Question: at what share of Br replaced by I is the maximum zone-centre vibration frequency of BeBr2 (Ibam) equal to 525 cm⁻¹, within 5 cm⁻¹? Method: PBE+D3(BJ) calculations with the unnamed code. Keep in mind that runs can be done at 0, 25, 50, 75 and 100 % and nowhere in between.

A first run at 0 % gives 590 cm⁻¹. The first result, taken at an end of the range, was too high. That leaves settings on one side only, so we go on with 50 %, which yields 546 cm⁻¹. A linear estimate from the last two runs points to about 74 %, so we run at 75 %, the closest setting, and get 524 cm⁻¹. The result is within the tolerance, so no more runs are needed. The search took three runs.